The aim is to find, among 8 crystals of space group Immm that contain boron, a crystal whose maximum zone-centre phonon frequency without LO shift is 912 cm⁻¹ within 5 cm⁻¹. We use PET-OMat-S in UPET and calculate one candidate at a time. Here are the volumes per atom of the candidates, from calculations done before.

| candidate | volume per atom (Å³) |
|---|---|
| WB4 | 8.6 |
| Sc2BN3 | 9.8 |
| Hf4TiB5 | 13.6 |
| Fe2WB4 | 8.3 |
| CrB4 | 7.4 |
| MoB4 | 8.6 |
| PdW2B2 | 11.5 |
| TaFe2B4 | 8.6 |

The choice is guided by a trend seen in earlier results for crystals of space group Immm that contain boron: a larger volume per atom mostly means a lower maximum zone-centre phonon frequency without LO shift.

Our first choice is Fe2WB4, with a result of 812 cm⁻¹. We need a higher value, so we choose CrB4 with its smaller volume per atom of 7.4 Å³. It gives 910 cm⁻¹. That meets the target: CrB4, with 910 cm⁻¹, found after two runs.